### A target formation energy among crystals that contain titanium

Which of 11 crystals that contain titanium has a formation energy of -3.015 eV/atom, within 0.100 eV/atom? We calculate the formation energy for one candidate at a time with PBE in the unnamed plane-wave code.

Earlier calculations give the volume per atom of each candidate, as listed below.

| candidate | structure | volume per atom (Å³) |
|---|---|---|
| Hf2TiNbO8 | C2/m | 12.2 |
| YTiO3 | Pnma | 11.7 |
| Hf3TiC2N2 | P4mm | 11.7 |
| NaLaTi2O6 | Cmmm | 11.9 |
| TiPd6Si3Ge3 | P3m1 | 15.9 |
| Ti2MnB6 | R-3m | 8.3 |
| Ti4NbN5 | R-3m | 9.8 |
| TiAlCu | P3m1 | 15.0 |
| Ti2Ta2Si3Ge | Pmm2 | 15.6 |
| TiWSi2Ge2 | Amm2 | 14.8 |
| Sr2TiSnO6 | I4/m | 12.9 |

For crystals that contain titanium, a larger volume per atom has mostly gone along with a higher formation energy in earlier results. That trend guides which candidate to try. First up is YTiO3, which gives -3.203 eV/atom. That is too low, so we turn to a crystal with a larger volume per atom: Hf2TiNbO8, whose volume per atom is 12.2 Å³. It gives -3.065 eV/atom. This crystal fits the target of -3.015 eV/atom, which ends the search.